### Setting pressure so that Cs2AgBiBr6 (Fm-3m) has the wanted volume per atom

The aim is to find the pressure at which Cs2AgBiBr6 (Fm-3m) has a volume per atom of 33.36 Å³, to within 0.20 Å³. The runs use TM in VASP. The settings available for the runs are 0, 2, 4 and 6 GPa, and no others.

At 0 GPa, the first result is 35.37 Å³. The value so far is too high. Since pressure lowers the volume per atom, we move to 2 GPa, which gives 33.25 Å³. The result matches the target within the tolerance, so we stop here. The runs, interpolated, would give exactly 33.36 Å³ at about 1.90 GPa.